For 13 crystals of three elements, the transverse speed of sound is calculated successively with PET-OMat-S in UPET 0.3.1 until one is found with a value of 4.14 km/s, within 0.10 km/s. For all candidates, the mean atomic mass is available beforehand and appears in the table that follows.

```
candidate     structure  mean atomic mass (u)
ZnCuS2             P3m1                 48.26
AlCu4Ag3           Pmm2                 75.60
Pb7TeSe6           C2/m                146.56
LiGaGe     half-Heusler                 49.76
Co2RuSi6         I4/mmm                 43.05
Fe9CoPt2         P4/mmm                 79.31
CrAl8Mo            C2/m                 36.38
Si4SnC5             R3m                 29.11
Cd5Te4Se            R3m                115.14
ScBO3              R-3c                 20.75
Cu4AuPd3           Pmm2                 96.30
InB3P4            P-4m2                 33.89
Ni2BC              C2/m                 35.05
```

For crystals of three elements, the transverse speed of sound has been found in most cases to decrease as the mean atomic mass increases, which informs the selection of the next candidate.

The first candidate is ZnCuS2, and its transverse speed of sound comes out at 2.31 km/s. As the result is too low, ScBO3 is chosen next, its mean atomic mass of 20.75 u being lower. It produces 4.82 km/s. A linear estimate based on the last two calculations gives a mean atomic mass of approximately 28.20 u. The search continues with Si4SnC5, whose mean atomic mass of 29.11 u is the nearest available, and obtains 6.07 km/s. Against the expectation from the rule of thumb, Si4SnC5 gives a value further from the target. The mean atomic mass is therefore not the sole factor, and the search proceeds. As the result is too high, Co2RuSi6 is chosen next, its mean atomic mass of 43.05 u being higher. It produces 3.32 km/s. A straight line through the last two results places the target at a mean atomic mass of about 38.89 u. Among the remaining candidates, CrAl8Mo comes nearest, with 36.38 u, and gives 3.79 km/s. Since the value falls short of the target, the search turns to a crystal with a lower mean atomic mass, namely InB3P4 (33.89 u). The result is 4.17 km/s. This crystal is therefore the one sought, and the search concludes.